At which strain along [1-100] under uniaxial stress does the density of WSi2 (P6_222) come to 9.852 g/cm³, to within 0.010 g/cm³? Calculations with PBEsol in GPAW are used to find out. Only the settings -1.6, -0.8, 0, +0.8 and +1.6 % can be run.

A first calculation at 0 % yields 9.946 g/cm³. The current result is too high. Since stretching a crystal usually lowers its density, the next run uses +0.8 %, on the side this indicates. It gives 9.898 g/cm³.

A linear estimate from the last two points puts the target near +1.57 %. The run at +1.6 %, the closest available setting, gives 9.851 g/cm³. This is within the tolerance, and the search ends.